**The electronic permittivity as a selection criterion for crystals of four elements**

The task is to find, among 12 crystals of four elements, one with an electronic permittivity of 2.95 ± 0.10. Candidates are calculated one after another with LDA in VASP. The following values of minimum direct gap come from earlier calculations on the candidates.

\begin{tabular}{lrr}
\hline
candidate & structure & minimum direct gap (eV) \\
\hline
Ba2ZrSnO6 & Fm-3m & 4.369 \\
Li2ZrMoO6 & R-3 & 2.372 \\
Be3CdSe3S & R3m & 2.471 \\
ScAlCu2O4 & P-3m1 & 2.151 \\
SrCaHf2O6 & Imm2 & 4.054 \\
Ba4Zr3HfO12 & Im-3m & 3.270 \\
ZrTiSn2O6 & P4mm & 1.544 \\
Ca2ZrSnO6 & P4/mmm & 3.780 \\
Al2GaInN4 & I-4 & 2.234 \\
CaCdSi2O6 & C2/c & 3.891 \\
Cs2KYF6 & Fm-3m & 6.827 \\
SrCaZr2O6 & Imm2 & 3.687 \\
\hline
\end{tabular}

A guide for the search comes from earlier results for crystals of four elements. Within this group, a larger minimum direct gap mostly goes with a lower electronic permittivity.

Starting with Al2GaInN4, the calculated electronic permittivity is 5.48. Because the last result exceeds the target, Ba2ZrSnO6 is taken next for its larger minimum direct gap of 4.369 eV. Its result is 4.62. The value is too high. We move to a larger minimum direct gap and take Cs2KYF6 (6.827 eV), which gives 2.34. The search ends here without a match. From the results so far and the rule that guided the search, the wanted crystal should have a minimum direct gap between 4.369 eV and 6.827 eV, but none of the untried candidates falls in that range. The closest result was that of Cs2KYF6, with 2.34.